**Finding the biaxial strain in the (001) plane that gives BaTiO3 (P4mm) a chosen minimum direct gap**

For BaTiO3 (P4mm), the minimum direct gap depends on the biaxial strain in the (001) plane. The search seeks a minimum direct gap of 3.87 eV, within 0.02 eV. The calculations use Quantum ESPRESSO 7.5 with HSE06. All structures were first relaxed with PBEsol. The values were then calculated on these structures. The possible settings are -1.5, -0.75, 0, +0.75 and +1.5 %. Values between them were not calculated.

The search starts at -0.75 %. This gives 3.77 eV. This is too low. One run does not show which way to go. A second run is made at -1.5 %. It gives 3.88 eV. At -1.5 %, the result of 3.88 eV meets the target of 3.87 eV. The search ends after two runs. Interpolation between the runs gives exactly 3.87 eV at about -1.432 %.